The task is to identify which of 11 crystals of space group I4/mmm has a density of 11.981 g/cm³, within 0.500 g/cm³. The density is calculated for one candidate at a time with optB86b-vdW in VASP.

Known values of the mean atomic mass for the candidates are as follows.

```
candidate  mean atomic mass (u)
AgPt3                       173
Li2SiN2                      14
FeN                          35
Pt2Mo                       162
WGe2                        110
Hf3C2N                       96
BaPd2As2                    100
Ca2SiO4                      25
BaRu2As2                     98
ReGe2                       110
AlFe2Mo                      59
```

For crystals of space group I4/mmm, earlier results indicate that the density is mostly higher where the mean atomic mass is higher. This trend is used to select the next candidate. Starting with Li2SiN2, the calculation yields a density of 1.685 g/cm³. Since the result falls short of the target, the next candidate should have a higher mean atomic mass. This is WGe2 (110 u), which gives 11.987 g/cm³. This crystal meets the target of 11.981 g/cm³ within the tolerance and is the one sought.